The question addressed here is what biaxial strain in the (001) plane gives HfSnS4 (Cmmm) a volume per atom of 22.32 Å³, to within 0.04 Å³. Each step is a calculation with PBEsol, carried out in VASP 6.6.1. The available settings are limited to -1.5, -0.75, 0, +0.75 and +1.5 %.

A first calculation at +0.75 % returns 22.70 Å³. The current value is too high, and stretching a crystal usually gives it more volume. The search therefore continued with 0 %, which produced 22.49 Å³. Drawing a straight line through the last two results puts the target near -0.61 %. At -0.75 %, the nearest setting available, the value is 22.30 Å³. This meets the target within the tolerance, and the search finished after three runs.